For Ga2In2As3N (Pm), the task is to tune the biaxial strain in the (100) plane until the density is 5.728 g/cm³ to within 0.008 g/cm³. The calculations were done with PBEsol in VASP. Runs are limited to -0.5, 0, +0.5 and +1 %, and no other settings are available.

The first setting tried is +1 %, which gives 5.705 g/cm³. As the value is too low and stretching a crystal usually lowers its density, the search shifts to 0 %. That run gave 5.788 g/cm³. The linear estimate from the last two runs is about +0.72 %. I used the nearest available setting, +0.5 %, and got 5.746 g/cm³. So the search ends without a match. The results for +0.5 % and +1 % bracket 5.728 g/cm³, but both are outside the tolerance. The nearest is +0.5 % at 5.746 g/cm³, and a linear interpolation suggests the target would be reached at about +0.72 %.

The table below gathers every run from the steps above, in chronological order.

```
strain (%),density (g/cm³)
1,5.705
0,5.788
0.5,5.746
```